Calculations with r2SCAN in the unnamed plane-wave code were made to find at which thickness of a hydrogen-capped film with (11-20) faces the band gap of Si3Sn (P3m1) would come to 1.76 eV, with a tolerance of 0.08 eV. Only the settings 4, 6, 8 and 10 Å were open to calculation.

At 6 Å, the first calculation yielded 2.30 eV.

As the result lay above the target and the direction was not yet known, a second run was made at 8 Å. This gave 1.75 eV. The result was therefore close enough to the target of 1.76 eV, and no further runs were made.